We look for the strain along [11-20] under uniaxial stress that brings the transverse strain of AlN (wurtzite) to -0.19 % within 0.04 %, using PBEsol in CP2K. Runs are possible at -1.5, -0.75, +0.75 and +1.5 %, and at no other setting.

A first run at +1.5 % returns -0.39 %.

We know that a crystal that is stretched in one direction usually shrinks across it. With the current value too low, this points to +0.75 %, which yields -0.19 %. The result meets the target -0.19 % within the tolerance, and we stop here after two runs.